# Tuning the lattice parameter c of CsNb2TlO7 (P4/mmm) by pressure

Using VASP 6.6.1 with PBEsol, we search for the pressure giving CsNb2TlO7 (P4/mmm) a lattice parameter c of 10.84 Å, within 0.03 Å. We can run at 0, 2, 4 and 8 GPa only.

Starting at 0 GPa, the calculation yields 11.47 Å. Next comes 2 GPa, chosen because pressure usually shortens the lattice parameters and the value so far is too high. This run gives 11.25 Å.

The linear estimate from the last two runs is about 5.7 GPa. At 4 GPa, the nearest setting available, the result is 11.10 Å. Linearly, the last two runs point to about 7.5 GPa. Running at 8 GPa, the nearest available, yields 10.85 Å. Since this falls within the tolerance, no further run is needed.